### Finding the pressure that gives Sn (diamond) the right lattice parameter a

The aim here is to find the pressure at which the lattice parameter a of Sn (diamond) reaches 6.3741 Å, within 0.0090 Å. Calculations with GFN1-xTB in tblite 0.8.0 provide the answer. Because runs can only be performed at 0, 2, 4 and 6 GPa, the question comes down to choosing among these settings.

At 0 GPa, the opening run comes out at 6.5065 Å. It is known that pressure usually shortens the lattice parameters. Since the value found so far is too high, the search shifts accordingly to 2 GPa, where the result is 6.4374 Å. A linear estimate from the last two runs points to roughly 3.8 GPa, so the next run uses the nearest available setting, 4 GPa, and yields 6.3758 Å. The result of 6.3758 Å at 4 GPa lies within the tolerance, so the search stops here.

The following table brings all of the runs together, keeping the order in which they were done.

```
pressure (GPa)   a (Å)
0               6.5065
2               6.4374
4               6.3758
```